## Setting the volume per atom of In2O3 (Pbcn) through the biaxial strain in the (100) plane

The task is to find the biaxial strain in the (100) plane at which In2O3 (Pbcn) has a volume per atom of 12.74 Å³, within 0.01 Å³, using PBE in VASP. Calculations are available only at the following settings: -1.5, -1, -0.5 and 0 %.

The run at 0 % comes first and gives 12.86 Å³.

It is known that stretching a crystal usually gives it more volume. As the value is too high, the search moves to -1 % and obtains 12.74 Å³. The target of 12.74 Å³ is thus met within the tolerance, and the search stops here.